### Search over biaxial strain in the (0001) plane for a target bulk modulus of ZnSiN2 (R3m)

The aim was to find the biaxial strain in the (0001) plane at which the bulk modulus of ZnSiN2 (R3m) reached 219.32 GPa, within 3.00 GPa. This was determined by calculations with PBEsol in Quantum ESPRESSO 7.5. No settings other than -4.5, -3, -1.5 and 0 % could be used for the runs.

At 0 %, the initial calculation yielded 186.85 GPa. Because the opening run sat at an extreme of the range and its result fell short of the target, the search continued from the one side left open. Setting -3 % was tried next and yielded 220.33 GPa. This value satisfied the tolerance set for the target, and the search finished after two runs in total. Interpolation between the runs indicated that exactly 219.32 GPa would be reached at about -2.91 %.